# Effect of biaxial strain in the (0001) plane on the maximum zone-centre phonon frequency without LO shift of NaSbO3 (R-3)

Target: a maximum zone-centre phonon frequency without LO shift of 655.24 cm⁻¹ for NaSbO3 (R-3), within 1.00 cm⁻¹. Setting varied: biaxial strain in the (0001) plane. Method: PBEsol in VASP. The data set covers -1, -0.5, 0, +0.5 and +1 % and no other settings.

We start at +0.5 %. This gives 634.99 cm⁻¹. This is too low. One run does not show which way to go, so a second run is made at −0.5 %. It gives 648.46 cm⁻¹.

A linear estimate places the target at about −1.00 %. So the next run is at −1 %, which gives 654.91 cm⁻¹. This matches the target of 655.24 cm⁻¹ within the tolerance. The search stops after three runs.